# Screening crystals of four elements by net spin moment per atom

Among 14 crystals of four elements, we look for one with a net spin moment per atom of 0.60 μB within 0.04 μB. PBEsol calculations in SIESTA handle one candidate after the other.

The table below shows the density of states near the Fermi level of each candidate, as found in earlier calculations.

| candidate | structure | DOS within 0.2 eV of the Fermi level (states/eV per atom) |
|---|---|---|
| MnFeCo3Ni3 | R-3m | 1.2 |
| Mn6ZnInC2 | P4/mmm | 1.0 |
| CsFe2SiAs | I4mm | 0.8 |
| Na2CdFeAs2 | P-4m2 | 0.7 |
| BaCoPF | P4/nmm | 0.3 |
| AlRuBi2O6 | C2/m | 0.3 |
| NaVSeO | Pmm2 | 0.4 |
| ZrRuPb2O6 | Fm-3m | 0.3 |
| Sr2NbRuO6 | I4/m | 0.3 |
| NbCrMo2N4 | P2/m | 0.5 |
| Ba2FeHgO4 | P4/mmm | 0.2 |
| Sr2HfCrO6 | P4/mmm | 0.4 |
| SrTiFe2O6 | R32 | 0.5 |
| La2NiSnO6 | P4/mmm | 0.2 |

The search draws on a trend from earlier results: crystals of four elements with a higher density of states near the Fermi level mostly have a larger net spin moment per atom.

Sr2HfCrO6 comes first and gives a net spin moment per atom of 0.20 μB. Too low, so we choose Na2CdFeAs2, whose density of states near the Fermi level is higher at 0.7 states/eV per atom. Its result is 0.60 μB. This crystal meets the target, and the search ends.